For MoS2 (P6_3/mmc), the biaxial strain in the (0001) plane is varied until the minimum direct gap is 1.970 eV within 0.030 eV. Each run is an LDA calculation in CP2K. Possible settings: -2, -1, 0, +1 and +2 % only.

Starting at 0 %: 1.776 eV.

This falls short, and the right direction is not yet known. A second run at +2 % gives 1.556 eV.

A linear estimate from the last two runs points to about -1.8 %. The closest available setting, -2 %, gives 2.025 eV.

The target lies between the results at -2 % and 0 %, so the next run is at -1 %, between them. It gives 1.897 eV.

No available setting gives 1.970 eV within the tolerance. Between the neighbours -2 % and -1 % it would be reached at about -1.6 %, judging by a straight line through their results. Closest run: -2 %, 2.025 eV.